The question was at which biaxial strain in the (001) plane the mean nearest-neighbour distance of MgZnCdO3 (Cm) reached 2.045 Å, within 0.001 Å. We answered it with PBE calculations in VASP 6.6.1. Runs were possible only at -3, -1.5, 0, +1.5 and +3 %.

The first run was at 0 %. It gave 2.030 Å. We had a value that was too low. The physics was clear: stretching a crystal usually moves its atoms apart. So +3 % came next. Its result was 2.045 Å. The target was 2.045 Å, and this result fell within the tolerance. The search ended.